This entry looks for a mean nearest-neighbour distance of 2.349 Å, to within 0.010 Å, among 12 crystals of space group P-4m2, calculating one candidate at a time with PBEsol+D3(BJ) in SIESTA.

For guidance, the table gives the known mean atomic mass of every candidate.

| candidate | mean atomic mass (u) |
|---|---|
| AlInP2 | 50.9 |
| GaAlP2 | 39.7 |
| MgCu2F12 | 25.3 |
| MgCdSe2 | 73.7 |
| MgCdTe2 | 98.0 |
| ZnHgSe2 | 106.0 |
| MgCdS2 | 50.2 |
| CdZnS2 | 60.5 |
| In2AsP | 83.9 |
| Na2MgS2 | 26.9 |
| MgHgS2 | 72.3 |
| MgHgSe2 | 95.7 |

For crystals of space group P-4m2, past results show a higher mean atomic mass usually together with a larger mean nearest-neighbour distance. Candidates are picked accordingly.

1. The search starts with MgHgSe2, whose mean nearest-neighbour distance comes out at 2.586 Å.
2. Too high. Next is MgHgS2, which has a lower mean atomic mass (72.3 u), giving 2.465 Å.
3. The linear estimate from the last two results is a mean atomic mass of about 49.9 u. Of the crystals left, MgCdS2, at 50.2 u, is nearest, and it gives 2.459 Å.
4. The result lies above the target, so the search moves to a lower mean atomic mass. GaAlP2, at 39.7 u, gives 2.352 Å.

This is the crystal we were looking for, so the search stops here.